# Finding the biaxial strain in the (0001) plane that gives NbB2 (P6/mmm) the density we want

Which biaxial strain in the (0001) plane gives NbB2 (P6/mmm) a density of 6.825 g/cm³, to within 0.020 g/cm³? We find out by calculating with PET-OMAD-S in UPET. The settings we can actually compute are -2.4, -1.2, 0, +1.2 and +2.4 %, and that is the full list.

We start at −1.2 % and get 7.026 g/cm³. Right now we are too high. Here the physics helps: stretching a crystal usually lowers its density. That points us to 0 %, which gives 6.958 g/cm³. Fitting a straight line to the last two results, we land at roughly +2.3 %. The closest setting is +2.4 %, and there we get 6.769 g/cm³. A straight line through the last two runs hits the target at about +1.7 %. The nearest setting we can use is +1.2 %, and it gives 6.836 g/cm³. We now hit 6.825 g/cm³ within the tolerance, which finishes the search after four runs.